### Ba2NbInO6 (P4/mmm): density against pressure

The density of Ba2NbInO6 (P4/mmm) should come to 6.531 g/cm³, within 0.030 g/cm³. Runs with PET-OMat-S in UPET search for the pressure that gives it. We can run at 0, 3, 6 and 12 GPa only.

At 0 GPa, the first run gives 6.393 g/cm³. The current result is too low. This points to 6 GPa, because pressure raises the density, and the run at 6 GPa gives 6.668 g/cm³. Drawing a straight line through the last two results puts the target near 3.0 GPa. The closest available setting is 3 GPa, which gives 6.536 g/cm³. This is within tolerance of the target, so the search ends.